In this exercise, the strain along [001] under uniaxial stress is varied until the volume per atom of Bi2SeO2 (I4/mmm) lies within 0.030 Å³ of 18.177 Å³. The volume per atom is calculated with PBEsol in VASP. Keep in mind that calculations are possible at -4.5, -3, -1.5 and 0 % only.

We start at −4.5 % and obtain 17.770 Å³. So far the result is too low, and it is known that stretching a crystal usually gives it more volume. The search therefore continues with −1.5 % and obtains 18.074 Å³. A straight line through the last two runs reaches the target at about −0.5 %. The nearest available setting is 0 %, which gives 18.234 Å³. Since 18.177 Å³ lies between the results for the adjacent settings −1.5 % and 0 %, and neither is within the tolerance, no available setting fits. The best we can report is 0 %, giving 18.234 Å³. Linear interpolation between the two suggests about −0.5 %.